Search for the biaxial strain in the (001) plane that sets the volume per atom of BaSnO3 (cubic perovskite)

The aim is to find the biaxial strain in the (001) plane at which BaSnO3 (cubic perovskite) has a volume per atom of 14.022 Å³, within 0.020 Å³. The volume per atom is calculated with SCAN in VASP. The available settings are limited to -0.5, 0, +0.5 and +1 %.

The search begins at +1 %, with a result of 14.252 Å³. So far the value is too high. The next setting, +0.5 %, is chosen on the side indicated by the fact that stretching a crystal usually gives it more volume, and it gives 14.154 Å³.

A linear estimate from the last two runs places the target near -0.17 %. The closest setting that can be run is 0 %, and it gives 14.060 Å³. The value moved toward the target without reaching it. A run further on, at -0.5 %, gives 13.966 Å³. The results for -0.5 % and 0 %, two neighbouring settings, lie on either side of 14.022 Å³ and both miss the tolerance. The best available setting is 0 %, giving 14.060 Å³. By linear interpolation, the target corresponds to approximately -0.20 %.

Below, the runs described in this section are listed in the order of execution.

| strain (%) | volume per atom (Å³) |
|---|---|
| 1 | 14.252 |
| 0.5 | 14.154 |
| 0 | 14.060 |
| -0.5 | 13.966 |